We determine, with r2SCAN in VASP, the biaxial strain in the (11-20) plane at which BaCd2P2 (P-3m1) attains a maximum zone-centre phonon frequency without LO shift of 276 cm⁻¹ to within 2 cm⁻¹. The accessible settings are restricted to -3, -1.5, 0, +1.5 and +3 %.

A first calculation at 0 % yields 258 cm⁻¹.
The result lies below the target. To find the direction, we calculate at +3 % and obtain 245 cm⁻¹.
The last two results, joined by a straight line, meet the target near -4.2 %. At -3 %, the closest available setting, the value is 277 cm⁻¹.
The result lies within tolerance, so the search stops after three runs.